Calculations with r2SCAN, run in the unnamed code, are used to locate the strain along [100] under uniaxial stress at which the mean nearest-neighbour distance of TiPd (Pmma) comes to 2.703 Å, with a tolerance of 0.003 Å. Calculations are available at -3.6, -2.4, -1.2 and 0 % and at no other settings.

The search opens with a run at 0 %, which gives 2.722 Å. With the current result too high, the next step follows from the fact that stretching a crystal usually moves its atoms apart. That step is −2.4 %, and its value is 2.685 Å. A linear estimate from the last two results puts the target near −1.2 %. The closest setting that can be used is −1.2 %, where the result is 2.703 Å. With this result inside the tolerance, the search stops here, having taken three runs.